To see where the volume per atom of AlGa5N6 (P3m1) comes to 11.061 Å³ within 0.010 Å³, I varied the biaxial strain in the (0001) plane and calculated each case with PET-OMat-S+D3(BJ) in UPET. I can't choose the setting freely. The runs can be done at -1.5, -1, -0.5 and 0 % and at no other values.

The first calculation was at 0 %. It came out at 11.325 Å³. The value so far was too high. Since stretching a crystal usually gives it more volume, I knew which side to go to, and the next run at -0.5 % gave 11.235 Å³. Following a straight line through the last two results, I expected the target near -1.47 %. So I tried -1.5 %, the nearest setting, and got 11.058 Å³. This is close enough to 11.061 Å³, and the search ended with that run.